# KZnF3 (cubic perovskite): finding the right pressure for a target volume per atom

Take KZnF3 (cubic perovskite). Which pressure gives it a volume per atom of 12.740 Å³, to within 0.070 Å³? We'll find out by running PET-MAD-S 1.6 in UPET 0.3.1. Runs are possible at 0, 3, 6 and 12 GPa. That's the full list.

At 0 GPa, the result is 13.216 Å³. That's our starting point.

The last value was too high. We know pressure lowers the volume per atom. That tells us the side to search. 6 GPa is next, and it gives 12.419 Å³.

The straight line through the last two results reaches the target near 3.6 GPa. So next is 3 GPa, the closest we have. That gives 12.783 Å³.

This one is within the tolerance. So we are finished. It took three runs.